# Screening crystals of four elements for a target net spin moment per atom

Goal: a net spin moment per atom of 0.6 μB, within 0.1 μB, among 8 crystals of four elements. One candidate per run, calculated with PBEsol in CP2K 2026.2. The structures were relaxed beforehand with PBE. Earlier calculations give the density of states near the Fermi level of each candidate:

```
candidate   structure  DOS within 0.2 eV of the Fermi level (states/eV per atom)
Ba2CoMoO6       Fm-3m                                                      0.456
MnCu2SnTe4      I-42m                                                      0.258
Ta2CrRuN4        P3m1                                                      0.744
HfCoNiSi2       I-4m2                                                      0.574
Sr2MgReO6       Fm-3m                                                      0.376
CrFeBP         Pmn2_1                                                      1.330
LaRuBi2O6          R3                                                      0.491
HfTa2CrN4        P3m1                                                      0.503
```

For crystals of four elements, the net spin moment per atom is mostly smaller where the density of states near the Fermi level is higher, according to earlier results. The next candidate is chosen on this basis.

Ta2CrRuN4 comes first and gives 0.0 μB. Too low. A candidate with a lower density of states near the Fermi level is next, MnCu2SnTe4 (0.258 states/eV per atom), which gives 0.6 μB. With this crystal the target 0.6 μB is met, and the search ends after two runs.